At which share of Ge replaced by Sn does the mean nearest-neighbour distance of Si2Ge (I-4m2) reach 2.482 Å, within 0.005 Å? Calculations with PET-OMAD-S in UPET 0.3.1 answer this. The available settings are limited to 0, 25, 50, 75 and 100 %.

The first run is at 25 % and gives 2.394 Å. This is too low. One run does not show which way to go, so a second run follows at 75 %. It gives 2.437 Å. The value moved the right way but is still short of the target. Going on to 100 % gives 2.485 Å. This meets the target of 2.482 Å. The search took three runs. Interpolated between the runs, the setting for exactly 2.482 Å is about 98.4 %.